### Finding the strain along [001] under uniaxial stress that gives GaP (zinc blende) a chosen minimum direct gap

This part searches for a value of the strain along [001] under uniaxial stress that brings the minimum direct gap of GaP (zinc blende) to 1.55 eV. Results within 0.01 eV count as a match. The method is WC, and the program is GPAW. The calculations can only be done at 0, +1.5, +3 and +4.5 %.

A first run is made at 0 %. It gives 1.64 eV. A value above the target at the end of the range leaves only one direction open. The run with +3 % comes next and gives 1.46 eV. A straight line through the last two runs reaches the target at about +1.5 %. The nearest available setting is +1.5 %. It gives 1.55 eV. This is within the tolerance. The search is complete.